Screening crystals of three elements for a target minimum optical phonon frequency

Which of 12 crystals of three elements has a minimum optical phonon frequency of 134.2 cm⁻¹, within 4.0 cm⁻¹? We calculated the minimum optical phonon frequency with PBEsol in the unnamed plane-wave code, one candidate at a time. Earlier calculations provide the bulk modulus for all candidates, as summarised below.

```
candidate   structure  bulk modulus (GPa)
Na2PbO2    P2_12_12_1                28.8
CaPbH4         Pmn2_1                40.0
ZrInNi2      P6_3/mmc               153.3
MgTiN2           P3m1               188.1
YInN2          P4/mmm               166.5
AuSi2P3          Imm2               103.4
WSiO4            Cmmm               305.5
Ga2In5As7         R3m                58.1
Zn3CdO4          Pmm2               132.9
TiMoN            Imma               233.2
Nb5C2N3         P-6m2               315.2
TiTa3Si2         Fmm2               208.4
```

The choice of candidates was guided by earlier results for crystals of three elements, in which a higher bulk modulus mostly goes with a higher minimum optical phonon frequency.

The search started with YInN2, whose minimum optical phonon frequency comes out as 115.1 cm⁻¹. With the value below the target, the search moved to TiTa3Si2, a crystal with a higher bulk modulus (208.4 GPa), which gives 114.1 cm⁻¹. The result for TiTa3Si2 runs counter to the rule of thumb, and the bulk modulus therefore cannot be the only consideration. Since the result is too low, TiMoN, whose bulk modulus is higher at 233.2 GPa, was calculated next, giving 130.6 cm⁻¹. The result lies within the tolerance, and this crystal is therefore the one sought.